Among 13 crystals that contain rubidium, one with a maximum zone-centre phonon frequency without LO shift of 567.71 cm⁻¹ is sought. The tolerance is 30.00 cm⁻¹. Candidates are calculated one after another with PBE in VASP 6.6.1. The following table gives the volume per atom of each candidate. The values come from earlier calculations.

| candidate | structure | volume per atom (Å³) |
|---|---|---|
| RbLiSO4 | P6_3 | 15.692 |
| Rb2TeI6 | Fm-3m | 47.074 |
| RbSnBr3 | cubic perovskite | 40.362 |
| RbF | P6_3/mmc | 28.506 |
| RbLuS2 | R-3m | 26.615 |
| RbLi6BiO6 | R-3m | 11.225 |
| Rb3K3Cu2O2 | P-4m2 | 33.278 |
| RbCdF3 | cubic perovskite | 18.258 |
| RbKIBr | P4/mmm | 45.266 |
| Rb2LiFeF6 | P-3m1 | 16.317 |
| Rb3PtO2 | P4_2/mnm | 26.468 |
| RbNbO3 | P4mm | 16.993 |
| RbI | CsCl type | 45.228 |

Within crystals that contain rubidium, the maximum zone-centre phonon frequency without LO shift is mostly lower where the volume per atom is larger. This rule from earlier results directs the search.

1. Candidate 1 is Rb2TeI6, with a maximum zone-centre phonon frequency without LO shift of 154.70 cm⁻¹.
2. This is below the target. The next crystal is Rb3K3Cu2O2, whose volume per atom of 33.278 Å³ is smaller. It gives 267.11 cm⁻¹.
3. The target is higher than this. A smaller volume per atom is needed. RbCdF3, with 18.258 Å³, yields 382.43 cm⁻¹.
4. Too low a value calls for a smaller volume per atom. The next candidate is RbLi6BiO6, at 11.225 Å³. The result is 540.07 cm⁻¹.

The target of 567.71 cm⁻¹ is reached within the tolerance. This crystal is the answer, found after four runs.